Calculations with PET-OMat-S in UPET, done one candidate at a time, are used to find which of 15 crystals of space group P312 that contain aluminium has a density of 4.202 g/cm³ within 0.070 g/cm³. For every candidate the mean atomic mass is already available:

| candidate | mean atomic mass (u) |
|---|---|
| TaAl10Fe | 42.22 |
| TiNbAl10 | 34.22 |
| TaAl10Re | 53.08 |
| Al10NiW | 42.70 |
| TiAl10W | 41.79 |
| TiTaAl10 | 41.55 |
| TaAl10W | 52.88 |
| TaMnAl10 | 42.14 |
| Al10WMo | 45.80 |
| TaNbAl10 | 45.31 |
| NbAl10W | 45.55 |
| Al7Pt3WMo | 87.83 |
| Zr4Al2CN | 55.61 |
| TaCrAl10 | 41.90 |
| NbAl10Mo | 38.22 |

Among crystals of space group P312 that contain aluminium, a higher mean atomic mass has mostly gone with a higher density in earlier results, and the search uses this to choose.

For TaMnAl10, the first candidate, the calculation gives 4.551 g/cm³. With the result too high, NbAl10Mo is chosen for its lower mean atomic mass of 38.22 u. It returns 4.014 g/cm³. The last two points, taken on a straight line, suggest a mean atomic mass of about 39.59 u. The best remaining match is TiTaAl10, with 41.55 u, and its result is 4.241 g/cm³. This is the crystal the search was looking for, found after three runs.